Volume per atom of Zr2TiVSi4 (Pmm2) as a function of pressure, and where it meets the target

The task was to find, by calculation with r2SCAN in VASP, the pressure at which Zr2TiVSi4 (Pmm2) has a volume per atom of 15.58 Å³ within 0.06 Å³. Keep in mind that we can run it at 0, 3, 6, 9 and 12 GPa, and at no other setting.

The first setting tried was 0 GPa, and it gave 16.25 Å³. Up to now the value is too high. It is known that pressure lowers the volume per atom. Following that, the search moves on to 3 GPa, where the result is 15.90 Å³. A linear estimate from the last two runs gives about 5.7 GPa. The next run was therefore at 6 GPa, the nearest available setting, with a result of 15.58 Å³. This result is close enough to 15.58 Å³, so no further runs are needed. The search took three runs in total.

The runs described so far are listed below in the order they were made.

| pressure (GPa) | volume per atom (Å³) |
|---|---|
| 0 | 16.25 |
| 3 | 15.90 |
| 6 | 15.58 |